## A search among crystals of space group Cmcm for a given transverse speed of sound

The goal is a transverse speed of sound of 1.9 km/s, within 0.1 km/s, among 9 crystals of space group Cmcm. The candidates are calculated one by one with MACE-MPA-0 in MACE 0.3.16. Each candidate's mean atomic mass is known in advance, as shown in the following table.

```
candidate	mean atomic mass (u)
Al2SnO5	31.58
YSc2N3	36.81
Li4SiO4	13.32
MgZr2O5	35.84
FeNi2	57.74
Pt3SiGe	137.19
MgHf2O5	57.66
MgVO3	24.65
SnSbClO2	61.58
```

Since earlier results for crystals of space group Cmcm show that those with a higher mean atomic mass mostly have a lower transverse speed of sound, we let the mean atomic mass guide which candidate comes next. A first calculation for Li4SiO4 gives a transverse speed of sound of 4.8 km/s. The target lies below this value. The next crystal should have a higher mean atomic mass, and Pt3SiGe, at 137.19 u, is chosen. Its result is 2.0 km/s. This crystal meets the tolerance, and the search closes after two runs.